The aim is to find the biaxial strain in the (010) plane at which the volume per atom of RuWO4 (Cmmm) reaches 10.591 Å³, within 0.030 Å³. This is determined by calculations with PBE in VASP. Results may be obtained at -3, -2, -1 and 0 %, but not at intermediate or other settings.

At 0 %, the first run yields 11.109 Å³. At this stage the result was too high. It is known that stretching a crystal usually gives it more volume. Accordingly, the search moved to −2 %, where the calculated value was 10.754 Å³. The straight line through the two most recent points crosses the target at about −2.9 %. A run at −3 %, the nearest available setting, gives 10.574 Å³. This result lies within the tolerance, and the search ended.